The task is to set the share of N replaced by S so that the distance to the site's neighbours of SiGeN2O (P2_1) is 2.3190 Å, give or take 0.0030 Å. We use PBE calculations in CP2K. The runs are limited to 0, 8.33, 12.5 and 25 %.

At 0 %, the first run gives 1.8111 Å. The search started at one end of the range, and the result was too low. That leaves only the settings on one side. I chose 8.33 % for the next run. The result was 2.3098 Å. The result moved toward the target but fell short. We take a further step, to 25 %, and get 2.3391 Å. The last two runs give a linear estimate of about 13.6 %. The nearest available setting is 12.5 %. It gives 2.3179 Å. That is close enough to the target of 2.3190 Å. The search stops here.